## Search over share of C replaced by Ge for a wanted lattice parameter a of Sc2C (CdI2 type)

Calculations with HSE06 in the unnamed code were used to find the share of C replaced by Ge at which Sc2C (CdI2 type) has a lattice parameter a of 3.35 Å, within 0.01 Å. Only 0, 5.56, 11.11 and 25 % are available as settings for these runs.

The search was started at 25 %, where 3.48 Å was obtained. Since the first run already used an extreme setting and its value came out too high, the search could only continue in one direction. The next run was made at 5.56 %, which gave 3.35 Å. The tolerance is met by this value, so the search was concluded.